Among 12 crystals that contain gallium, which one reaches an effective electron mass of 0.42 mₑ, within 0.02 mₑ? Candidates are calculated one by one with LDA in Quantum ESPRESSO 7.5. The crystal structures had been relaxed with PBEsol before these calculations. The table below lists the band gap of each candidate, as known from earlier calculations.

| candidate | structure | band gap (eV) |
|---|---|---|
| GaInO3 | P6_3/mmc | 1.490 |
| AlGaCu2Se4 | I-4 | 0.408 |
| Ga2InCu3O6 | C2/m | 0.690 |
| AlGa2B3N6 | P31m | 3.716 |
| AlGa2N3 | Imm2 | 2.494 |
| GaInP2 | P-4m2 | 0.766 |
| Sc2AlGaO6 | R3 | 4.314 |
| AlGaIn2O6 | P-6m2 | 1.788 |
| AlGaInN3 | P3m1 | 0.837 |
| GaAsO4 | P3_121 | 3.150 |
| Ga3AlN4 | P-43m | 2.401 |
| ScGaO3 | R32 | 3.829 |

For crystals that contain gallium, earlier results suggest that a larger band gap usually comes with a larger effective electron mass, so the choice follows that trend.

1. The first candidate is Ga3AlN4, and its effective electron mass comes out as 0.22 mₑ.
2. To bring the value up, GaAsO4 is next, as its band gap is larger (3.150 eV). The result is 0.42 mₑ.

Close enough: this is the crystal that was wanted.